For Mg4Ta2O9 (P-3c1), we vary the biaxial strain in the (11-20) plane and calculate the mean nearest-neighbour distance with PET-OMat-S in UPET until it meets 1.986 Å, within 0.001 Å. The search is limited to the settings -1.5, 0, +1.5 and +3 %.

Starting at 0 %, the calculation gives 1.984 Å. The value so far is too low. Since stretching a crystal usually moves its atoms apart, the search moves to +3 %, which gives 1.988 Å. A linear estimate from the last two runs puts the target near +1.5 %. We run at +1.5 %, the closest available setting, and obtain 1.986 Å. That is within the tolerance, which ends the search after three runs.